At which biaxial strain in the (0001) plane does the volume per atom of Al5GaAs3P3 (P3m1) reach 22.0 Å³, within 0.1 Å³? We answer this with PBEsol calculations in VASP 6.6.1. The choice of settings is limited to -2, -1, 0, +1 and +2 %.

A first run at 0 % returns 21.6 Å³. So far the result is too low. We know that stretching a crystal usually gives it more volume. This points to +1 % as the next setting, which gives 21.9 Å³. The value is close enough to the target, so the search ends after two runs.